Calculations with LDA (VWN) in FLEUR MaX-R8.1 were used to find the strain along the line at right angles to a shortest lattice vector under uniaxial stress that brought the minimum direct gap of GaS (single layer) to 1.965 eV, within 0.030 eV. The calculations started from structures already relaxed with PBE. We could run the calculations at 0, +1.5, +3 and +6 %, and at no other settings.

Started at 0 %. Result: 2.259 eV.

The result of the first run, made at an end of the range of settings, was too high. That left only the settings on one side. +1.5 % was tried next and gave 2.122 eV.

From a straight line through the last two points, the target lay at about +3.2 %. At +3 %, the nearest available setting, the result was 1.978 eV.

The result lay within the tolerance, so the search stopped there.